We look for the biaxial strain in the (11-20) plane at which Al2CuAg (R3m) has a mean nearest-neighbour distance of 2.6659 Å. A result within 0.0030 Å of this counts as a match. All runs use PET-MAD-S 1.6 in UPET 0.3.1. Before we look for an answer, keep in mind that calculations can only be run at a fixed set of settings, namely -2, -1, 0, +1 and +2 %.

We begin at 0 %. This first run gives 2.6473 Å. At this point the result is too low. Here a basic fact helps us: stretching a crystal usually moves its atoms apart. Following it, we choose +1 % for the next run and obtain 2.6566 Å. The last two runs define a straight line, and that line reaches the target near +2.0 %. The closest setting on offer is +2 %. It gives 2.6658 Å. We have reached 2.6659 Å within the tolerance, and the search ends here.

The following table gathers the runs we have just walked through, from first to last.

| strain (%) | mean nearest-neighbour distance (Å) |
|---|---|
| 0 | 2.6473 |
| 1 | 2.6566 |
| 2 | 2.6658 |